This brief looks for the shear strain between [010] and [001] at which Si10GeC (Cm) has a band gap of 0.54 eV, to within 0.01 eV. The calculations use r2SCANh and are run with the unnamed code. These calculations start from structures that had already been relaxed with PBE. For reference, the available settings are 0, +1.12, +2.25 and +3.38 %, and no others.

At +2.25 %, the first calculation yields 0.56 eV. The value is above the target, and a single run cannot tell the direction, so we try 0 % next. The result is 0.61 eV. The last two points define a straight line that meets the target at about +3.2 %. At +3.38 %, the closest available setting, the value is 0.51 eV. Between +2.25 % and +3.38 %, two adjacent settings, the result passes the target of 0.54 eV without landing within the tolerance. The nearer one is +2.25 %, which gives 0.56 eV. A linear estimate places the target at about +2.7 %.

For reference, the runs above are collected below in the order they were made.

| strain (%) | band gap (eV) |
|---|---|
| 2.25 | 0.56 |
| 0 | 0.61 |
| 3.38 | 0.51 |